Cu (fcc): choosing the share of Cu replaced by Co to reach a given lattice parameter a

Calculations with VASP 6.6.1 at the PBE level were used to find the share of Cu replaced by Co for which the lattice parameter a of Cu (fcc) lies within 0.0060 Å of 3.6290 Å. Only a fixed set of settings could be run, namely 0, 25, 75 and 100 %.

I began at 75 %, which gave 3.5499 Å. As the result was below the target and its direction of change was not yet known, I tried 100 % next and obtained 3.5169 Å. A straight line through the last two runs reaches the target at about 15 %. The nearest available setting is 25 %, and it gave 3.6097 Å. According to a linear estimate, the target lies at about 9 %. The run at 0 %, as close to this as the settings allow, gave 3.6331 Å. With this value inside the tolerance, I ended the search, having made four runs.

The table below collects each of these runs in chronological order.

```
share replaced (%)   a (Å)
75                  3.5499
100                 3.5169
25                  3.6097
0                   3.6331
```